**Screening crystals of two elements by effective electron mass**

The task is to find, among 10 crystals of two elements, a crystal whose effective electron mass is 2.368 mₑ within 0.090 mₑ. Each candidate is calculated in turn with mBJ, using VASP 6.6.1. The geometries are those obtained by relaxing each crystal with HSE06. Earlier calculations give the minimum direct gap of each candidate:

\begin{tabular}{lrr}
\hline
candidate & structure & minimum direct gap (eV) \\
\hline
In2O3 & R-3c & 3.2 \\
ZnS & P3m1 & 3.7 \\
HfO2 & Pca2\_1 & 6.2 \\
GeTe2 & P4\_12\_12 & 1.4 \\
SiC & zinc blende & 5.5 \\
GeSe2 & P4\_12\_12 & 2.2 \\
Ta2O5 & C2/m & 4.7 \\
CdS & P3m1 & 2.6 \\
ZnO & rock salt & 4.4 \\
CaF2 & fluorite & 10.2 \\
\hline
\end{tabular}

The choice of candidate rests on a trend from earlier results for crystals of two elements. Those with a larger minimum direct gap mostly show a larger effective electron mass. For the first candidate, GeTe2, the result is 0.713 mₑ. Below the target: the next choice is Ta2O5, with a larger minimum direct gap of 4.7 eV, giving 0.899 mₑ. Too low, so we move to a larger minimum direct gap. For HfO2, with 6.2 eV, the result is 2.401 mₑ. This crystal is the one sought, and the search ends.